The task: find the pressure at which BaSe (rock salt) has a minimum direct gap of 1.741 eV, to within 0.020 eV. We compute with LDA in Quantum ESPRESSO. Only 0, 1.5, 3 and 6 GPa are available as settings for the runs.

At 1.5 GPa, the first calculation yields 1.818 eV. The result lies above the target. To find the direction, we run at 3 GPa, which yields 1.738 eV. The result meets the target 1.741 eV within the tolerance, and we stop here after two runs. Between the runs, an interpolation places the exact value of 1.741 eV near 2.94 GPa.